The target is a density of 9.84 g/cm³, within 0.20 g/cm³. There are 13 crystals that contain cobalt to choose from. Each is calculated in turn with PET-OMat-S in UPET. The table below gives the mean atomic mass of each candidate, which is already known.

```
candidate           mean atomic mass (u)
Al2CoNi5 (I4/mmm)                     51
HfCo2Sn (Heusler)                    104
CoNi2Pd (R3m)                         71
CoPdSO (R3m)                          53
ScAl8Co4 (I4/mmm)                     38
Fe3Co (R-3m)                          57
CoNiRu2 (P3m1)                        80
Co8PN (P-42m)                         52
Co3Mo (P6_3/mmc)                      68
Fe3Co5 (Amm2)                         58
CoPdSn2 (P-3m1)                      101
Co2PtMo (I4/mmm)                     102
Mn3Co3Ni2N2 (P4mm)                    49
```

We choose candidates using a trend in earlier results for crystals that contain cobalt. In these, the density is mostly higher when the mean atomic mass is higher.

First, Fe3Co5 is calculated. The result is 8.89 g/cm³. This is under the target. Next is CoNi2Pd, with a higher mean atomic mass of 71 u. The result is 9.69 g/cm³. This is the crystal we were looking for. No more candidates are needed.